For Hf2VPtSi4 (Pm), the density depends on strain along [100] under uniaxial stress. The aim is a value of 9.473 g/cm³, within 0.007 g/cm³. The calculations are done with PET-MAD-S 1.6 in UPET 0.3.1. The settings at which a calculation may be performed are restricted to -1, 0, +1 and +2 %.

A first calculation at 0 % gives 9.432 g/cm³.

So far the result was too low. It is known that stretching a crystal usually lowers its density. That pointed to −1 % as the next setting. The run gave 9.472 g/cm³.

This result is within the tolerance. In total the search used two runs.